Our question is this: which biaxial strain in the (100) plane brings the band gap of Pb3TeSe2 (C2/c) to 0.20 eV, to within 0.02 eV? To find out, we run calculations with PBE in VASP. For this question, the runs are limited to -2.4, -1.6, -0.8 and 0 %. Other settings cannot be computed here.

The first run, at 0 %, gives 0.53 eV. Here is what we know so far: the first run used the end of the range, and its value is too high. The remaining settings all lie on one side of it. Trying -1.6 % next, we get 0.31 eV. If we draw a straight line through the last two results, it hits the target at about -2.40 %. We run the nearest available setting, -2.4 %, and get 0.19 eV. Good, that lies within the tolerance of the target value. The search ends here.